For Si5Ge9 (R3m), the biaxial strain in the (0001) plane is varied until the mean nearest-neighbour distance comes to 2.402 Å within 0.001 Å. Method: MACE-MPA-0, program: MACE 0.3.16. Calculations can be carried out at -1.6, -0.8, 0, +0.8 and +1.6 % and at no other settings.

The first run is made at 0 %. Result: 2.420 Å.

The value so far is too high. Since stretching a crystal usually moves its atoms apart, the next setting was taken on the side this indicates: -1.6 %, which gave 2.403 Å.

This falls within the tolerance, so no further settings were tried.